**Matching a set band gap within crystals of space group Pmc2_1 that contain oxygen**

The target is a band gap of 2.3 eV, with a tolerance of 0.1 eV, among 12 crystals of space group Pmc2_1 that contain oxygen. Each candidate is calculated in turn with PBE in GPAW. The table below lists the formation energy of each candidate, taken from earlier calculations.

```
candidate   formation energy (eV/atom)
ZnCuO2                         -0.8390
TiWO5                          -2.4249
TaVO5                          -2.4361
WSnO5                          -1.7638
MgZnSi2O6                      -2.2499
AgSbO2                         -0.7347
MgCdSn2O6                      -1.6851
MgHf2ZnO6                      -2.8045
WGeO5                          -1.7407
AgBiO2                         -0.6572
MnZnO2                         -1.3057
TaNbAs2O10                     -1.9474
```

Among crystals of space group Pmc2_1 that contain oxygen, a higher formation energy has mostly gone with a smaller band gap in earlier results, and the search uses this as a guide. For TaNbAs2O10, the first candidate, the result is 2.7 eV. Too high. The search turns to WGeO5, whose formation energy of -1.7407 eV/atom is higher, and finds 2.2 eV. This is the crystal that was looked for, so the search ends here.